The task is to find the biaxial strain in the (001) plane at which In4As3P (P-43m) has a mean nearest-neighbour distance of 2.6430 Å, within 0.0010 Å. The calculations are carried out with PET-OMat-S in UPET. Calculations can only be run at the following settings: 0, +0.8, +1.6 and +2.4 %.

The first run, at 0 %, gives 2.6325 Å. The current value is too low, and stretching a crystal usually moves its atoms apart. This points towards +1.6 %, where the result is 2.6469 Å. A straight line through the last two runs reaches the target at about +1.17 %. The nearest available setting is +0.8 %, which gives 2.6397 Å. No available setting meets the target. The results for the neighbouring settings +0.8 % and +1.6 % bracket 2.6430 Å, yet both lie outside the tolerance. The best we can do is +0.8 %, which gives 2.6397 Å, and linear interpolation puts the target at roughly +1.17 %.

All of the runs mentioned in this section are set out in the table below, in order of when they were carried out.

```
strain (%)  mean nearest-neighbour distance (Å)
0                                        2.6325
1.6                                      2.6469
0.8                                      2.6397
```